Identifying a crystal with a set effective hole mass among crystals of three elements

Which of 11 crystals of three elements has an effective hole mass of 1.48 mₑ, within 0.08 mₑ? We calculate effective hole mass for one candidate at a time, at the LDA level with Quantum ESPRESSO 7.5. Crystal structures were relaxed beforehand with PBEsol.

Previously calculated values of the minimum direct gap for all candidates are collected in the table that follows.

```
candidate  structure  minimum direct gap (eV)
Ca2SiO4       I4/mmm                      5.0
ZnCdSe2         P3m1                      0.5
Ge2N2O        Cmc2_1                      2.9
AuReO4        I4_1/a                      0.8
Al5As3P2         R3m                      2.0
YNbO4           P2/c                      3.7
SrHfO3        I4/mcm                      4.2
AlIn2N3           R3                      0.6
TiSi2N4          R3m                      1.5
KAgO          I4/mmm                      1.7
NaTlO2          R-3m                      0.7
```

Guided by earlier results for crystals of three elements, in which a larger minimum direct gap mostly accompanies a larger effective hole mass, the search picks candidates accordingly.

The first candidate, AlIn2N3, gives an effective hole mass of 0.31 mₑ.

Next is Ge2N2O, whose minimum direct gap of 2.9 eV is larger. Its result is 1.51 mₑ.

Since this agrees with the target of 1.48 mₑ, the search ends with this crystal.